This entry records a search for the pressure at which AlGaIn2S6 (P-6m2) attains a mean nearest-neighbour distance of 2.394 Å to within 0.002 Å, using PET-OMAD-S in UPET. For this question the available runs cover 0, 1, 2 and 4 GPa only.

Starting at 0 GPa, the calculation gives 2.434 Å. Given that pressure usually brings the atoms closer together, a result that is too high calls for a move toward 2 GPa. The run there gives 2.413 Å. By a linear estimate from the last two runs, the target should lie near 3.8 GPa. Using the closest available setting, 4 GPa, gives 2.395 Å. The value is close enough to the target of 2.394 Å, which ends the search after three runs.